The search covers 12 crystals that contain gallium and stops at one whose band gap is 1.33 eV, within 0.10 eV. Calculations use PBEsol in the unnamed plane-wave code, one candidate per run.

Earlier calculations provide the mean nearest-neighbour distance for the candidates as follows.

```
candidate	mean nearest-neighbour distance (Å)
SrAlGaGe2O8 (P3)	1.806
Ga6AsN5 (Cm)	1.992
ScGa5N6 (R3)	1.957
Sc2AlGaO6 (P-6m2)	1.937
GaSb3P4 (Cm)	2.539
GaGe (zinc blende)	2.467
Al4GaAs5 (I-4)	2.455
AlGaS3 (R3c)	2.373
ThGaIr (P-62m)	2.782
LaGa2BiO6 (I-42m)	2.064
GaCuC2O6 (R-3)	1.454
LaGaNi4 (P-6m2)	2.497
```

In crystals that contain gallium, the band gap is mostly smaller when the mean nearest-neighbour distance is larger, as earlier results show. The search uses this trend to pick candidates.

First calculated is GaSb3P4. Its band gap comes out as 0.00 eV. To raise the result, the search moves to a smaller mean nearest-neighbour distance, choosing LaGa2BiO6 (2.064 Å). Its result is 2.43 eV. The linear estimate from the last two results is a mean nearest-neighbour distance of about 2.279 Å. The closest remaining candidate is AlGaS3, with 2.373 Å. It gives 1.61 eV. Linear estimate from the last two results: a mean nearest-neighbour distance of about 2.479 Å. Nearest candidate left: GaGe, with 2.467 Å, giving 0.00 eV. From the last two results, a linear estimate puts the target at about 2.389 Å in mean nearest-neighbour distance. Among those left, Al4GaAs5 is nearest at 2.455 Å, and its result is 1.35 eV. The result is close enough to the target, and the search stops at this crystal.